The density of Co2NiRuSi8 (R3m) as a function of biaxial strain in the (10-10) plane

We searched for the biaxial strain in the (10-10) plane that brought the density of Co2NiRuSi8 (R3m) to 5.195 g/cm³, to within 0.009 g/cm³, using PBE calculations in VASP. Only a fixed set of settings was available for the simulations: -2, -1, 0, +1 and +2 %.

A first calculation at 0 % yielded 5.153 g/cm³.
With the current value too low, the search drew on a basic fact: stretching a crystal usually lowers its density. Following it, the next run was made at -2 % and gave 5.242 g/cm³.
A straight line through the last two runs reached the target at about -0.9 %. The nearest available setting was -1 %, which gave 5.199 g/cm³.
This matched 5.195 g/cm³ closely enough, and the search was complete.

The table that follows records all the runs in the order they took place.

```
strain (%)  density (g/cm³)
0                     5.153
-2                    5.242
-1                    5.199
```